To find the biaxial strain in the (001) plane at which Co2NiPtGe8 (C2/m) had a volume per atom of 15.892 Å³, within 0.020 Å³, a series of PBEsol calculations was run in CP2K. Runs were possible at -0.8, 0, +0.8 and +1.6 % and at no intermediate or further settings.

The first value obtained, at 0 %, was 16.010 Å³.

The result up to this point had been too high. As stretching a crystal usually gives it more volume, -0.8 % lay on the side that should correct this, and it gave 15.897 Å³.

Since this fell within the tolerance, the search stopped after two runs.